Finding the pressure at which La2YTaO7 (Cmmm) reaches a target change in volume per atom

Here is how I found the pressure at which La2YTaO7 (Cmmm) has a change in volume per atom of -1.94 %, to within 0.20 %. All runs were done with PET-OMat-S in UPET. The settings open to us are 2.5, 5, 7.5 and 10 GPa, and no other values can be run.

To begin with I tried 7.5 GPa, which gave -5.26 %. It was too low, and without a second point I had no idea which way to go, so I ran 10 GPa as well, giving -6.72 %. The last two runs, joined by a straight line, point to about 1.8 GPa. I ran the nearest setting available, 2.5 GPa, which came out at -1.91 %. Since this lies within the tolerance, the search was complete after three runs.